This search looks among 14 crystals that contain aluminium for one whose shear modulus is 74 GPa within 2 GPa, calculating candidates one by one with MACE-MPA-0 in MACE 0.3.16. The formation energy of each candidate is known from earlier calculations and is listed in the following table.

| candidate | structure | formation energy (eV/atom) |
|---|---|---|
| AlGaIn2O6 | Imm2 | -2.1185 |
| YAl2GaN4 | Cm | -1.0757 |
| Al2CoCu | P2/m | -0.1909 |
| Al3SbAs2 | P3m1 | -0.3486 |
| Al2Ga4SbAs5 | P3m1 | -0.3474 |
| Lu4AlGa3O12 | R3 | -2.9678 |
| Ti2MnAl2FePd2 | P-4m2 | -0.5141 |
| AlCd2Cu | Pm | 0.0362 |
| AlIn3Sb3P | Pmm2 | -0.1512 |
| Sc2AlGa3PN5 | P3 | -0.9508 |
| BaSrAl8 | C2/m | -0.2345 |
| ZrTa8AlC6 | P-6m2 | -0.5812 |
| Al4GaIn2As6P | Cm | -0.3961 |
| AlGa3P2N2 | Cmm2 | -0.3895 |

Earlier results for crystals that contain aluminium show that those with a higher formation energy mostly have a lower shear modulus, and this guided the choice of candidates.

The first calculation, for Ti2MnAl2FePd2, yields 61 GPa. To raise the result, we choose a crystal with a lower formation energy, Sc2AlGa3PN5 at -0.9508 eV/atom, which gives 49 GPa. The result for Sc2AlGa3PN5 moved away from the target, against the rule of thumb, so the formation energy is not all that counts. The search continues. To raise the result, we choose a crystal with a lower formation energy, AlGaIn2O6 at -2.1185 eV/atom, which gives 38 GPa. With AlGaIn2O6, the result moves away from the target despite the rule of thumb, so the formation energy is not the only factor. The search goes on. With the result too low, the search moves to Lu4AlGa3O12, whose formation energy of -2.9678 eV/atom is lower, and obtains 74 GPa. This is the crystal that was sought, and the search ends here.